## Setting the share of Nb replaced by Mn so that Nb (bcc) has the required lattice parameter a

The lattice parameter a of Nb (bcc) is to be brought to 3.2436 Å, within 0.0030 Å, by choosing the share of Nb replaced by Mn. Each run is a PET-OMAD-S calculation in UPET. The available settings are 0, 3.12, 6.25 and 12.5 %. Runs cannot be performed anywhere else.

At 12.5 % the result is 3.2143 Å.

Since the first run was already at an end of the range and came out too low, all remaining settings lie on one side. 6.25 % is next and gives 3.2443 Å.

That lies within the tolerance, and the search is complete after two runs.